I am searching 10 films that contain zinc for a maximum atomic spin moment of 2.8 μB, within 0.1 μB, calculating one candidate at a time with PBEsol in GPAW 26.7.0.

From earlier calculations I already have the density of states near the Fermi level of each candidate:

| candidate | crystal structure | film | DOS within 0.2 eV of the Fermi level (states/eV per atom) |
|---|---|---|---|
| ZnCoTe2(11-20) | R3m | 6.2 Å | 0.9 |
| Zn2FeO3(110) | – | 9 Å, Fe at the surface | 0.4 |
| ZnFeNi2(110) | Pmmm | 8.1 Å | 0.7 |
| Ti6Zn2HgSn3(110) | – | 7 Å, Zn at the surface | 1.0 |
| Zn2NiO3(110) | – | 9 Å, Ni at the surface | 0.3 |
| ZnCo(11-20) | WC type | 6.4 Å | 0.8 |
| Mn2ZnAl(110) | P4/mmm | 5.7 Å | 0.8 |
| ZnAlGa2Co4(110) | – | 8 Å, Zn at the surface | 0.9 |
| MgMn2ZnGe2(100) | – | 8 Å, Zn at the surface | 0.5 |
| Mg2ZnFeO4(110) | – | 8 Å, Fe at the surface | 0.4 |

Among films that contain zinc, a higher density of states near the Fermi level has mostly gone with a smaller maximum atomic spin moment in earlier results, so I let that guide the choice. Starting with MgMn2ZnGe2(100), I get a maximum atomic spin moment of 3.0 μB. To bring the value down I chose ZnFeNi2(110), whose density of states near the Fermi level of 0.7 states/eV per atom is higher. Its result is 2.8 μB. This is within tolerance, so the search ends here after two runs.